## Selecting a crystal from films that contain gallium by its minimum direct gap

Which of 13 films that contain gallium has a minimum direct gap of 0.5 eV, to within 0.1 eV? To answer this, the minimum direct gap is calculated candidate by candidate with r2SCAN, using VASP 6.6.1.

Values of the mean nearest-neighbour distance from earlier calculations are available for all candidates and are listed below.

```
candidate,crystal structure,film,mean nearest-neighbour distance (Å)
AlGa2InP4(010),Cm,3.9 Å,2.3095
GaInAsN(11-20),R3m,7.2 Å,2.1454
Al2GaInSb4(010),Cm,11.0 Å,2.6753
GaBP2(11-20),R3m,7.1 Å,2.0352
Ga2InSbAs2(11-20),P3m1,6.4 Å,2.5277
GaAlN2(100),Pca2_1,8.2 Å,1.8345
Al4GaSb5(100),Imm2,4.4 Å,2.6118
MgScGaO4(11-20),R3m,4.9 Å,1.9343
Al5GaSb6(010),Cm,6.6 Å,2.6656
GaIn2AsP2(010),Imm2,6.1 Å,2.4554
Al3GaIn2As3P3(010),Cm,12.1 Å,2.4002
AlGaPN(11-20),P3m1,8.7 Å,1.9953
AlGa4As4P(100),Imm2,8.0 Å,2.3949
```

Since earlier results for films that contain gallium show a smaller minimum direct gap mostly accompanying a larger mean nearest-neighbour distance, this relation serves as a guide in the search.

1. The first candidate is AlGaPN(11-20), for which the minimum direct gap comes out as 1.1 eV.
2. To bring the value down toward the target, a crystal with a larger mean nearest-neighbour distance is chosen next: GaInAsN(11-20), at 2.1454 Å, which gives 0.5 eV.

That agrees with the target of 0.5 eV closely enough, so this is the crystal in question, and the search stops.